The task is to pick out, from 12 crystals of space group Imm2, one that has a minimum optical phonon frequency of 34 cm⁻¹ within 2 cm⁻¹. We calculate the minimum optical phonon frequency for a single candidate at a time with GFN1-xTB, run in tblite. Before we start, it helps to look at what earlier calculations tell us. The following table gives the mean nearest-neighbour distance for each candidate.

| candidate | mean nearest-neighbour distance (Å) |
|---|---|
| Al5AsP4 | 2.3917 |
| In7As2P5 | 2.5862 |
| In5AsP4 | 2.5856 |
| Al2Ga2InP5 | 2.4232 |
| Al3Ga2As4P | 2.4211 |
| B3AsP2 | 1.9878 |
| Ga5AsP4 | 2.4443 |
| Al2GaAs3 | 2.4284 |
| Ga5As4N | 2.3226 |
| In3As2P | 2.5964 |
| Ga4InAs5 | 2.4834 |
| Al5B2P7 | 2.2278 |

Earlier work on crystals of space group Imm2 shows a trend that helps here, since a larger mean nearest-neighbour distance tends to come with a lower minimum optical phonon frequency. Following this trend, we can pick the next candidate more sensibly.

To get started, we calculate Al2Ga2InP5 and obtain 56 cm⁻¹.

To bring the value down toward the target, we pick a crystal with a larger mean nearest-neighbour distance, namely Ga4InAs5 with 2.4834 Å. It yields 35 cm⁻¹.

This result, 35 cm⁻¹ for Ga4InAs5, is close enough to 34 cm⁻¹, so the search is complete after two runs.